Among 10 crystals of space group P6/mmm, I want the one whose elastic constant C44 comes to 57 GPa within 3 GPa. The elastic constant C44 is calculated with PBEsol in the unnamed code, candidate by candidate.

For each candidate the mean nearest-neighbour distance is already known from earlier calculations, as follows.

```
candidate  mean nearest-neighbour distance (Å)
ThLaRu6B4                                2.333
ThRu3B2                                  2.337
NaIn2                                    3.081
Mn3CdGe2                                 2.488
LiCu2                                    2.413
ThAg2                                    2.929
BaPd5                                    2.760
Ti                                       2.671
CdRe3Ge2                                 2.618
ThNi2                                    2.557
```

Earlier results for crystals of space group P6/mmm show that those with a larger mean nearest-neighbour distance mostly have a lower elastic constant C44. I use this to choose the next candidate. I start with ThRu3B2: 93 GPa. Above target, so I go to CdRe3Ge2, with a larger mean nearest-neighbour distance of 2.618 Å, and get 61 GPa. A straight line through the last two results puts the target at a mean nearest-neighbour distance of about 2.653 Å. Of the candidates left, Ti is nearest (2.671 Å), and it gives 56 GPa. Ti meets the target with 56 GPa, after three runs.